## Matching a target minimum direct gap within a set of crystals that contain fluorine

The task is to identify, among 12 crystals that contain fluorine, a crystal whose minimum direct gap equals 2.381 eV within 0.100 eV. Calculations are performed with WC in GPAW for one candidate at a time. The geometries entering the calculations had been obtained earlier by relaxation with PBE. The following table lists the mean atomic mass of each candidate, which is already known.

\begin{tabular}{lrr}
\hline
candidate & structure & mean atomic mass (u) \\
\hline
RbNaGeF6 & P3m1 & 33 \\
CsRbGeF6 & P3m1 & 45 \\
KAuF4 & I4/mcm & 52 \\
KGaF4 & I4/mcm & 31 \\
RbKGeF6 & P3m1 & 35 \\
KSrCO3F & P-6m2 & 29 \\
NaLiBi2F12 & R-3m & 42 \\
RbAgGeF6 & P3m1 & 42 \\
KTlF4 & I4/mcm & 53 \\
MgF2 & rutile & 21 \\
NaLiAs2F12 & R-3m & 25 \\
K2NaScF6 & P4/mmm & 26 \\
\hline
\end{tabular}

Among crystals that contain fluorine, a higher mean atomic mass has in earlier results mostly gone together with a smaller minimum direct gap. The search uses this to decide which candidate to try.

1. For RbNaGeF6, with which the search opens, the result is 5.756 eV.
2. The result is above the target, so we continue with KTlF4, a candidate with a higher mean atomic mass (53 u), and obtain 2.296 eV.

Since the value falls inside the tolerance, the search ends here with this crystal as the one sought.